Screening crystals that contain bismuth for a target Debye temperature

I am looking for a crystal among 12 crystals that contain bismuth whose Debye temperature is 355.63 K, give or take 9.00 K. Each candidate is calculated separately with MACE-MPA-0 in MACE 0.3.16.

For each candidate, the mean nearest-neighbour distance is known from earlier calculations:

```
candidate    structure  mean nearest-neighbour distance (Å)
Cu2BiCl            R3m                                2.404
AuPd3SnBi         P3m1                                2.806
Bi2SbAs5Te6         Pm                                2.836
Ni6Sn2BiSb        Pmm2                                2.520
KSn2BiO6         Fm-3m                                2.203
KZrTiBiO6           Cm                                2.032
LaBi         rock salt                                3.338
LuBi2ClO4       P4/mmm                                2.401
Ca6SiBiN2        Fm-3m                                2.660
RuBiO3             R3c                                2.142
Bi2SbTe2S        P-3m1                                3.062
NaLuBiI         P4/mmm                                3.112
```

Earlier results for crystals that contain bismuth show that those with a larger mean nearest-neighbour distance mostly have a lower Debye temperature. This relation guides the choice among the candidates. For LaBi, the first candidate, I get 198.61 K. Below the target, so next comes Ca6SiBiN2, whose mean nearest-neighbour distance is smaller at 2.660 Å. It gives 351.70 K. That is within tolerance of the target, so this is the crystal the search was for.